Searching among crystals that contain nickel for a given density

The search concerns 11 crystals that contain nickel. The aim is to find one with a density of 5.0 g/cm³ ± 0.3 g/cm³, calculating the candidates one at a time with PBEsol in Quantum ESPRESSO.

The mean atomic mass of each candidate is already known and is listed below.

```
candidate          mean atomic mass (u)
Ni3Ag3Sn2 (Pm)                       92
LiNiO2 (C2/m)                        24
LiNi3H4 (Pm-3m)                      23
NiIrGe (P6_3/mmc)                   108
Fe3NiO (Pm-3m)                       48
Mn3Ni3AsP2 (P-6)                     53
Co2NiAg (R3m)                        71
ZrAlNi2 (Heusler)                    59
NiCu3 (P-6m2)                        62
CoNiPt2 (I-4m2)                     127
AlNi (Pnma)                          43
```

The choice is guided by earlier results for crystals that contain nickel. In these, a higher mean atomic mass mostly accompanies a higher density.

NiIrGe is calculated first and gives a density of 13.6 g/cm³. To bring the value down, a candidate with a lower mean atomic mass is taken: LiNiO2, at 24 u. The result is 4.9 g/cm³. The target is reached with LiNiO2, at 4.9 g/cm³, after two runs.